Search over pressure for a target lattice parameter a of ZnPt2Sn (F-43m)

At which pressure does the lattice parameter a of ZnPt2Sn (F-43m) reach 6.37 Å, within 0.01 Å? PET-OMAD-S calculations in UPET 0.3.1 answer this. Calculations are available only at 0, 4, 8, 12 and 16 GPa.

The first run, at 12 GPa, gives 6.24 Å. So far the value is too low. It is known that pressure usually shortens the lattice parameters. Accordingly 4 GPa is tried next and yields 6.32 Å. Drawing a straight line through the last two runs puts the target near -1.0 GPa. The closest available setting is 0 GPa, which gives 6.37 Å. With 6.37 Å at 0 GPa, the result is within tolerance, and the search ends after three runs.

The runs described above appear in the following table in order of execution.

```
pressure (GPa)  a (Å)
12               6.24
4                6.32
0                6.37
```